**Dependence of the uniaxial stress of BaSrTi2O6 (P4/mmm) on the strain along [001] under uniaxial stress**

At what strain along [001] under uniaxial stress does the uniaxial stress of BaSrTi2O6 (P4/mmm) come to 4.04 GPa, within 0.80 GPa? To find out, calculations were run with PBEsol in VASP 6.6.1. Calculations are available only at the settings -3, -1.5, +1.5 and +3 %.

A first calculation at -1.5 % gives a value of -4.47 GPa.

The value so far is too low. Since more stretching needs more tensile stress, the next run used +3 %, which gave 7.18 GPa.

A linear estimate from the last two results places the target near +1.8 %. The closest setting that can be used is +1.5 %, and it yields 3.86 GPa.

That result is within the tolerance, and the search is complete after three runs.

The following table summarizes every run in the order in which it was performed.

\begin{tabular}{lr}
\hline
strain (\%) & uniaxial stress (GPa) \\
\hline
-1.5 & -4.47 \\
3 & 7.18 \\
1.5 & 3.86 \\
\hline
\end{tabular}